Which of the 8 crystals that contain copper has a degree of spin polarisation near the Fermi level of 100.7 %, within 2.0 %, is found by calculating candidates in turn with r2SCAN in the unnamed code. Before these calculations, the structures were relaxed with PBE. The mean atomic mass is already known for each candidate and is listed below.

| candidate | structure | mean atomic mass (u) |
|---|---|---|
| Co3Cu5 | P-6m2 | 61.82 |
| Co3Ni2Cu2 | I4mm | 60.18 |
| Mg4CuO5 | R-3m | 24.08 |
| FeCuSO | P3m1 | 41.86 |
| NiCuIr | Fmm2 | 104.82 |
| Mg3Cu2O5 | Immm | 28.00 |
| CoCu | C2/m | 61.24 |
| Nd2CuO4 | I4/mmm | 59.43 |

For crystals that contain copper, earlier results indicate that the degree of spin polarisation near the Fermi level is mostly lower where the mean atomic mass is higher. The choice of candidates follows this trend. The search begins with Co3Ni2Cu2, which gives 64.3 %. To raise the result, Mg4CuO5 is taken next, with a lower mean atomic mass of 24.08 u. It gives 100.0 %. This is the crystal that was looked for. The search took two runs.